The task is to find the pressure at which the lattice parameter a of Sr2ZrRuO6 (P4/mmm) reaches 3.9462 Å, within 0.0050 Å. r2SCAN calculations in VASP provide the answer. The setup permits calculations at 0, 4, 8 and 16 GPa and at no other settings.

We start at 0 GPa and obtain 4.0554 Å. The current result is too high, and pressure usually shortens the lattice parameters. The search therefore tries 4 GPa next and obtains 4.0216 Å. A linear estimate from the last two results points to roughly 12.9 GPa, so the next run goes to 16 GPa, the closest available setting, and returns 3.9476 Å. The result lies within the tolerance, which ends the search after three runs.

The table below gives the full sequence of runs, in the order in which we made them.

```
pressure (GPa),a (Å)
0,4.0554
4,4.0216
16,3.9476
```